## Looking through crystals that contain gallium for a given maximum zone-centre phonon frequency without LO shift

I looked for a crystal among 13 crystals that contain gallium whose maximum zone-centre phonon frequency without LO shift is 450.91 cm⁻¹, allowing 20.00 cm⁻¹ either way, using PBE+D3(BJ) in CP2K on one candidate at a time. I list the bulk modulus of each candidate here, as known from earlier calculations.

```
candidate,bulk modulus (GPa)
Al2GaAsN2 (P3m1),117.9
GaInSbP (R3m),57.0
GaIn2Sb3 (I-4m2),43.5
Ga4SbPN2 (I-42m),94.2
GaCuI4 (P2/m),22.2
GaIn2Sb2As (Imm2),46.8
GaCuCl4 (P2/m),24.2
Al2GaInO6 (R3),194.9
GaIn2Sb3 (P3m1),43.5
GaAlP2 (R3m),86.5
GaIn2AsN2 (Imm2),101.9
Ga2In2Bi3As (R3m),41.3
Ga4As3P (P-43m),70.7
```

Among crystals that contain gallium, a higher bulk modulus has mostly gone with a higher maximum zone-centre phonon frequency without LO shift in earlier results, so I let that guide which candidate to try.

My first calculation is for GaIn2Sb2As. The result is 238.32 cm⁻¹. That is too low, so I take a crystal with a higher bulk modulus: GaIn2AsN2, with 101.9 GPa. It gives 553.99 cm⁻¹. Going by a straight line through the last two results, the target lies near a bulk modulus of 83.9 GPa. The closest remaining candidate is GaAlP2, at 86.5 GPa, which gives 447.26 cm⁻¹. This is the crystal I was looking for.